Matching a set surface energy among films with (11-20) faces

Which of 12 films with (11-20) faces has a surface energy of 2.19 J/m², within 0.06 J/m²? The surface energy is calculated with MACE-MPA-0+D3(BJ) in MACE 0.3.16, one candidate at a time.

The mean nearest-neighbour distance of each candidate, known from earlier calculations:

| candidate | crystal structure | film | mean nearest-neighbour distance (Å) |
|---|---|---|---|
| Ga2In3As3P2(11-20) | R3m | 8.4 Å | 2.4657 |
| HfC(11-20) | P6_3mc | 9.5 Å | 2.1463 |
| Cd3Hg2SeS4(11-20) | R3m | 4.2 Å | 2.5017 |
| MgO(11-20) | wurtzite | 9.9 Å | 1.9455 |
| Li2NbBiO6(11-20) | R-3 | 5.2 Å | 1.9567 |
| MgPbO3(11-20) | R3c | 8.1 Å | 2.0678 |
| GaInSb2(11-20) | R3m | 6.8 Å | 2.6870 |
| ScInN2(11-20) | P3m1 | 3.6 Å | 2.0252 |
| ZnCdO2(11-20) | R3m | 5.1 Å | 1.9785 |
| ZnAl4As4Se(11-20) | R3m | 6.0 Å | 2.4135 |
| GaAlN2(11-20) | P3m1 | 6.3 Å | 1.8533 |
| AlInAs2(11-20) | P3m1 | 8.3 Å | 2.4971 |

Among films with (11-20) faces, a larger mean nearest-neighbour distance has mostly gone with a lower surface energy in earlier results, and the choice follows this.

For ScInN2(11-20), the first candidate, the result is 1.54 J/m².

Too low, so next is GaAlN2(11-20), with its smaller mean nearest-neighbour distance (1.8533 Å). It comes out at 2.20 J/m².

This is the crystal the search was for, and no further candidate is checked.